Which of 10 crystals that contain silver has a minimum direct gap of 1.50 eV within 0.10 eV? Minimum direct gap is calculated one candidate at a time with r2SCAN in GPAW. Before these calculations, all structures were relaxed with PBEsol.

Already known mean atomic mass per candidate:

```
candidate           mean atomic mass (u)
Cs2GaAgF6 (Fm-3m)                   55.7
In2Ag2Te3S (C2)                    107.5
AgAu2N (P4/mmm)                    129.0
MgAg2SnS4 (I-4)                     60.9
GaAgSe2 (I-42d)                     83.9
AlAgAs2P2 (C2)                      57.8
Li2AgSb (F-43m)                     60.9
LiAgF2 (R-3m)                       38.2
Li3Ag3BrCl5 (P3m1)                  50.1
LiTa2AgO6 (R3)                      57.3
```

In earlier results for crystals that contain silver, mean atomic masses and minimum direct gaps mostly move in opposite directions: a higher mean atomic mass usually means a smaller minimum direct gap. This guides the choice. The first candidate, GaAgSe2, gives 0.77 eV. Since the target is undershot, the next candidate is MgAg2SnS4, whose mean atomic mass is lower at 60.9 u, and it returns 1.15 eV. The last two results, joined linearly, point to a mean atomic mass of about 39.7 u. Of those left, LiAgF2 is closest (38.2 u). Result 3.64 eV. Linear estimate for mean atomic mass: about 57.7 u. Next AlAgAs2P2, the nearest remaining at 57.8 u: 1.46 eV. Match found after four runs: this crystal meets 1.50 eV within tolerance.